The task is to find the biaxial strain in the (001) plane that gives MnFeNi6 (P4/mmm) a maximum atomic spin moment of 3.20 μB, to within 0.01 μB. The maximum atomic spin moment is calculated with PBE in GPAW 26.7.0. Calculations can be run only at the settings -1.2, 0, +1.2 and +2.4 %.

Starting at 0 %, we obtain 3.24 μB. This is too high. One run does not show which way to go, so a second run follows at +1.2 %. It gives 3.26 μB. That step took the result in the wrong direction. At −1.2 %, on the opposite side, the value is 3.21 μB. With 3.21 μB, the run at −1.2 % satisfies the target of 3.20 μB.